I searched for the pressure that gives Ta2C (CdI2 type) a lattice parameter a of 3.0537 Å, accepting a deviation of 0.0040 Å. All runs used PET-MAD-S 1.6 with UPET 0.3.1. Runs are possible at 0, 5, 10, 15 and 20 GPa and at no other settings.

At 0 GPa, the calculation gives 3.1177 Å. Because pressure usually shortens the lattice parameters, and the current value is too high, the appropriate next step is 5 GPa. The run there gives 3.0953 Å.

A straight line through the last two runs reaches the target at about 14.3 GPa. The nearest available setting is 15 GPa, which gave 3.0528 Å. That is close enough to the target of 3.0537 Å, and the search concludes after three runs.